The net spin moment per atom of 8 crystals that contain magnesium is calculated one candidate at a time, with PBE in FLEUR MaX-R8.1, until one comes within 0.020 μB of 0.245 μB.

The table below lists the density of states near the Fermi level of each candidate as obtained in earlier calculations.

| candidate | structure | DOS within 0.2 eV of the Fermi level (states/eV per atom) |
|---|---|---|
| MgCo3C | Pm-3m | 0.628 |
| Mg2Mn6CN | P4/mmm | 0.956 |
| MgMnGe | P4/nmm | 0.569 |
| MgZnFeNi | Pmm2 | 0.575 |
| CaMgV2P4 | P4/mmm | 0.773 |
| La2MgMoO6 | R-3 | 0.464 |
| Sr2MgReO6 | Fm-3m | 0.377 |
| MgTiCu2 | P4/mmm | 0.657 |

The choice was guided by a trend found in earlier results for crystals that contain magnesium: where the density of states near the Fermi level is higher, the net spin moment per atom is mostly larger as well.

The first candidate is MgCo3C, with a calculated net spin moment per atom of 0.210 μB.

Since the result is too low, MgTiCu2 is chosen next for its higher density of states near the Fermi level of 0.657 states/eV per atom. Its calculated value is 0.118 μB.

Contrary to the rule of thumb, MgTiCu2 gives a value further from the target. The density of states near the Fermi level is therefore not the sole factor, and the search goes on. To raise the result, a candidate with a higher density of states near the Fermi level is selected: CaMgV2P4 (0.773 states/eV per atom), giving 0.237 μB.

As the result lies within the tolerance, the search ended with this crystal.